At which thickness of a film with (110) faces does the minimum direct gap of HgSe (zinc blende) reach 0.910 eV, within 0.030 eV? We answer this with r2SCAN calculations in VASP. Keep in mind that runs can be done at 4.3, 6.5, 8.7 and 10.9 Å and nowhere in between.

The search begins at 8.7 Å, which gives 0.830 eV. This is below the target, but one point does not give a direction. A second run at 6.5 Å gives 0.911 eV. This is within the tolerance, so the search stops here.